Calculations with PBE in GPAW 26.7.0 show at which strain along [100] under uniaxial stress the density of TiTaSiGe (Pmmm) comes to 8.591 g/cm³, within 0.005 g/cm³. We can compute results at -2, -1, 0, +1 and +2 %, and at no other setting.

We start at 0 %. The result is 8.571 g/cm³.

A value that is too low calls for a change of setting. Since stretching a crystal usually lowers its density, the change went toward -2 %. This gave 8.615 g/cm³.

A straight line through the last two runs reaches the target at about -0.9 %. The nearest available setting is -1 %. It gives 8.593 g/cm³.

The result lies within the tolerance. No further runs are needed.